At what pressure does the minimum direct gap of Pb3Te2Se (P-3m1) come to 0.60 eV, within 0.01 eV? Calculations with PBE in FLEUR answer this. The runs are restricted to 0, 1, 2 and 3 GPa.

At 0 GPa the result is 0.70 eV. Since the result at the extreme setting was already too high, the search continues on the one remaining side with 1 GPa, which gives 0.65 eV. A straight line through the last two runs reaches the target at about 2.0 GPa, and the nearest available setting, 2 GPa, gives 0.60 eV. This meets the target within the tolerance and concludes the search.